# Searching crystals of three elements for a target effective hole mass

Using PBE+D3 in CP2K, we calculate the effective hole mass of 11 crystals of three elements one by one until one reaches 0.76 mₑ, within 0.03 mₑ. For each candidate, the band gap is already known from previous calculations:

```
candidate,structure,band gap (eV)
MgGeN2,Pna2_1,2.63
Al3SbAs2,I-4m2,1.14
Li2AuCl3,P-3m1,1.35
CsPbI3,cubic perovskite,1.09
Al2SeS,R3m,1.29
Sb4S3O3,C2,1.34
Al6GaN7,R3m,2.83
Zn3SeS2,P3m1,1.49
Ga4TeSe3,P3m1,0.45
SrMg2N2,P-3m1,1.64
MgZnSe2,Cm,1.72
```

Earlier data on crystals of three elements show a tendency that helps here. Those with a larger band gap mostly also have a larger effective hole mass, and the next candidate is chosen accordingly.

1. We begin with Ga4TeSe3. Its effective hole mass comes out as 0.18 mₑ.
2. The result falls short, and the next choice is SrMg2N2, whose band gap of 1.64 eV is larger. It yields 0.44 mₑ.
3. Because this is too low, we try MgGeN2, which has a larger band gap (2.63 eV), and obtain 0.55 mₑ.
4. The value is too low. A larger band gap should help, so Al6GaN7 (2.83 eV) is next. Its result is 0.76 mₑ.

The search ends with this crystal, after four runs.